Sequential r2SCAN calculations in the unnamed code are used to identify, among 11 crystals that contain ruthenium, a crystal with a degree of spin polarisation near the Fermi level of 42.83 % within 3.00 %. The mean atomic mass of each candidate is known beforehand and listed below.

```
candidate,structure,mean atomic mass (u)
Sr2ZrRuO6,P4/mmm,46.4
CoPdRu2Si2,P-6m2,70.6
TiRuPb2O6,P4/mmm,65.9
Ba2NbRuO6,P4/mmm,56.5
VFeRu2,Heusler,77.2
Ba2SrRuSe6,R-3,93.7
Ba2NaRuO6,Fm-3m,49.5
FeRu,CsCl type,78.5
Sc2Fe3Ru3C2,P-4m2,58.5
CaRuO3,cubic perovskite,37.8
Sr2TiRuO6,P4/mmm,42.0
```

The selection is guided by earlier results for crystals that contain ruthenium: in these, the degree of spin polarisation near the Fermi level mostly falls as the mean atomic mass rises.

The first candidate, Sr2ZrRuO6, gives a degree of spin polarisation near the Fermi level of 88.35 %. Since the result is too high, the next candidate has a higher mean atomic mass. FeRu, with 78.5 u, gives 69.63 %. This is above the target, so the next candidate has a higher mean atomic mass: Ba2SrRuSe6, with a mean atomic mass of 93.7 u. It gives 42.91 %. The crystal therefore matches the target of 42.83 % within tolerance, after three runs.